**Searching crystals that contain arsenic for a crystal with a given minimum direct gap**

Among 8 crystals that contain arsenic, the search looks for one with a minimum direct gap of 0.613 eV, within 0.050 eV. Each candidate is calculated separately with HSE06 in the unnamed code. These calculations start from structures relaxed with another method, r2SCAN. Each candidate's mean atomic mass is available in advance and appears in the table below.

\begin{tabular}{lrr}
\hline
candidate & structure & mean atomic mass (u) \\
\hline
CdSnAsP & I2\_12\_12\_1 & 84 \\
AlInAsP & R3m & 62 \\
Al3InBAs5 & R3m & 58 \\
CdSiAs2 & I-42d & 73 \\
AlGa3As2P2 & R3m & 56 \\
In7As5P2 & R3m & 89 \\
Ga3InAs2P2 & P3m1 & 67 \\
Ga6Sb5As & Cm & 92 \\
\hline
\end{tabular}

In crystals that contain arsenic, the minimum direct gap is mostly smaller when the mean atomic mass is higher, as earlier results show. The search uses this trend to pick candidates.

1. The first run, for CdSnAsP, yields a minimum direct gap of 0.697 eV.
2. To lower the result, the search moves to a higher mean atomic mass, choosing In7As5P2 (89 u). Its result is 0.590 eV.

The result is close enough to the target, and the search stops at this crystal.